Using r2SCAN in the unnamed code, we calculate the maximum gap near the Fermi level of 13 zinc-doped crystals that contain arsenic, one at a time, until we find one at 1.55 eV within 0.05 eV.

Here are the values of change in volume per atom for the candidates, known from earlier calculations.

| candidate | crystal structure | defect | change in volume (%) |
|---|---|---|---|
| GaInAsP | Cm | Zn-doped, cell of 36 atoms | -1.623 |
| Ga2SbAs | P-4m2 | Zn-doped, cell of 32 atoms | -0.397 |
| GaIn3AsP3 | Cm | Zn-doped, cell of 32 atoms | -1.669 |
| Ga2AgAsSe2 | I-4m2 | Zn-doped, cell of 30 atoms | -0.369 |
| AlGaBAs3 | P3m1 | Zn-doped, cell of 54 atoms | -0.326 |
| Ga2InAs2P | P3m1 | Zn-doped, cell of 24 atoms | -2.616 |
| GaAlAs2 | Cm | Zn-doped, cell of 36 atoms | -0.121 |
| Al2In2AsP3 | Pmm2 | Zn-doped, cell of 32 atoms | -0.137 |
| Ga2In6As7P | Pm | Zn-doped, cell of 32 atoms | -0.243 |
| Ga4AsP3 | Amm2 | Zn-doped, cell of 32 atoms | -0.233 |
| Ga5InAs6 | P3m1 | Zn-doped, cell of 48 atoms | -0.319 |
| AlIn5As6 | Cm | Zn-doped, cell of 24 atoms | -2.129 |
| Al8SbAs7 | C2 | Zn-doped, cell of 32 atoms | -0.159 |

Among zinc-doped crystals that contain arsenic, a larger change in volume per atom usually goes with a larger maximum gap near the Fermi level, according to earlier results. This helps us decide which candidate to try next. Our first calculation is for Zn-doped Ga2AgAsSe2, with a result of 0.45 eV. The value lies below the target, so we turn to Zn-doped GaAlAs2, whose change in volume per atom of -0.121 % is larger. It comes out at 1.58 eV. This crystal matches the target of 1.55 eV, so the search ends after two runs.